This entry determines, by PBEsol calculations in the unnamed plane-wave code, the biaxial strain in the (001) plane at which GaAgSe2 (I-42d) attains a volume per atom of 23.939 Å³ within 0.030 Å³. I can only run calculations at the following settings: -3.6, -2.4, -1.2 and 0 %.

At 0 % the result is 24.289 Å³. With the value too high at this point, I use the fact that stretching a crystal usually gives it more volume. Accordingly I run -2.4 % next, which gives 23.940 Å³. With this value inside the tolerance, the search is complete after two runs.